**GeO2 (P3_221): solving for the pressure at a given maximum zone-centre phonon frequency without LO shift**

Target: a maximum zone-centre phonon frequency without LO shift of 900.0 cm⁻¹ for GeO2 (P3_221), give or take 0.8 cm⁻¹. The setting to find is the pressure. Calculations are done with PBEsol in VASP. The available settings are 0, 1.5, 3 and 4.5 GPa. There are no runs at any other setting.

Starting point: 0 GPa, which gives 902.6 cm⁻¹. We started at one end of the settings and landed too high. So the search continues on the only side left, with 3 GPa, giving 895.8 cm⁻¹. Draw a straight line through the last two points: it hits the target near 1.1 GPa. We take 1.5 GPa, the closest setting, and get 898.5 cm⁻¹. So the target of 900.0 cm⁻¹ is bracketed by the neighbours 0 GPa and 1.5 GPa, yet both fall outside the tolerance. That ends the search with no setting found. 1.5 GPa is closest, giving 898.5 cm⁻¹. On a straight line between the two, the target would sit at about 1.0 GPa.

Here are all the runs from above, in the order they were done.

| pressure (GPa) | max. phonon at Γ, no LO shift (cm⁻¹) |
|---|---|
| 0 | 902.6 |
| 3 | 895.8 |
| 1.5 | 898.5 |